Biaxial strain in the (100) plane needed for a chosen density of states near the Fermi level in MnRuP2 (P2_1/m)

This entry tracks a search for the biaxial strain in the (100) plane that brings the density of states near the Fermi level of MnRuP2 (P2_1/m) to 0.410 states/eV per atom, within 0.010 states/eV per atom, using PBEsol calculations in GPAW with local orbitals. Calculations are available only at the following settings: -4.5, -3, -1.5 and 0 %.

The first run, at 0 %, gives 0.584 states/eV per atom.

The first run sat at one end of the available settings and its value came out too high. That leaves only the settings on one side, so the next run uses -3 %, which gives 0.406 states/eV per atom. That is close enough to the target of 0.410 states/eV per atom, and the search ends.